The aim is a density of 3.27 g/cm³, within 0.20 g/cm³, among 14 crystals that contain sulfur. Each candidate gets its own r2SCAN+D3(BJ) calculation in VASP 6.6.1. Already available for every candidate is the mean atomic mass, listed here.

```
candidate         mean atomic mass (u)
Sb4Te4SeS (P2/m)                 110.8
In4Sb4Se3S (Cm)                  101.3
TaS2 (CdI2 type)                  81.7
Mo2TeSe2S (P3m1)                  84.9
ReW3Se3S5 (P3m1)                  94.6
Ge4Se7S (Pm)                      72.9
VW2MoS8 (Pmm2)                    64.3
NbS2 (P6_3/mmc)                   52.3
Zr2PtS6 (P-31m)                   63.3
GaIn3S4 (P3m1)                    67.8
WS2 (R3m)                         82.7
MgCdS2 (P3m1)                     50.2
Ag6AsPS6 (R3)                     67.5
Al4Se3S (Cm)                      47.1
```

Previous data on crystals that contain sulfur link a higher mean atomic mass to a higher density in most cases, and that steers which candidate comes next.

The search starts with Mo2TeSe2S, whose density comes out at 6.74 g/cm³. Above target, so the next pick is Al4Se3S, whose mean atomic mass, 47.1 u, is lower. Result: 3.25 g/cm³. That matches the target within tolerance, and the search ends with this crystal.